Here the goal is a density of 11.574 g/cm³ for TaNbC (P3m1), to within 0.010 g/cm³, by adjusting the strain along [1-100] under uniaxial stress. I did the calculations with PBEsol in GPAW. For this I'm restricted to runs at -1, 0, +1 and +2 %.

I started at 0 % and got 11.549 g/cm³. So far the value is too low. We know that stretching a crystal usually lowers its density, so the next setting I tried was -1 %. It gave 11.601 g/cm³. So the search ends without a match. The neighbours -1 % and 0 % straddle 11.574 g/cm³, and neither is close enough. I would report 0 %, which gave 11.549 g/cm³, and note that a linear estimate places the target near -0.5 %.